At which pressure does Rb2O (antifluorite) have a change in volume per atom of -4.5 %, to within 0.2 %? We address this with SCAN calculations in VASP. Runs were possible only at the settings 0.5, 1, 1.5 and 2 GPa.

We begin at 0.5 GPa. The result is -1.7 %. Since the first setting lies at one end of the range, a result that is too high leaves only one side open. The search moves to 1.5 GPa. This run gives -4.5 %. The result falls within the tolerance. In total, the search took two runs.